Searching films with (110) faces that contain chlorine for a wanted electron affinity

The task is to find, among 13 films with (110) faces that contain chlorine, a crystal with an electron affinity of 1.104 eV give or take 0.100 eV. We work through the candidates one by one, using r2SCAN in VASP. Earlier calculations provide the mean nearest-neighbour distance of every candidate, as listed here.

```
candidate        crystal structure    film  mean nearest-neighbour distance (Å)
CsCl(110)                CsCl type   5.6 Å                                 3.50
Cs2NaInCl6(110)              Fm-3m  11.1 Å                                 2.75
LiCl(110)                rock salt   3.6 Å                                 2.29
Cs2SnCl6(110)                Fm-3m  11.0 Å                                 2.71
SrCaPCl(110)                P4/mmm  15.2 Å                                 2.88
CaBrCl(110)                   P2/m   7.1 Å                                 2.71
CsTlICl(110)                  P4mm  10.3 Å                                 3.18
TlCl(110)                rock salt  11.2 Å                                 3.10
Na3BrCl2(110)               I4/mmm   5.7 Å                                 2.78
CuCl(110)              zinc blende   5.6 Å                                 2.25
KCl(110)                 CsCl type  10.6 Å                                 3.23
SrCl2(110)                fluorite  17.1 Å                                 2.98
Rb2ICl(110)                 P4/mmm  11.7 Å                                 3.47
```

Earlier results for films with (110) faces that contain chlorine show that those with a larger mean nearest-neighbour distance mostly have a smaller electron affinity. We use this to guide the choice among the candidates.

1. Starting with CsTlICl(110), we find an electron affinity of 1.893 eV.
2. The value lies above the target, so we turn to Rb2ICl(110), whose mean nearest-neighbour distance of 3.47 Å is larger. It comes out at 1.172 eV.

This crystal matches the target of 1.104 eV, so the search ends after two runs.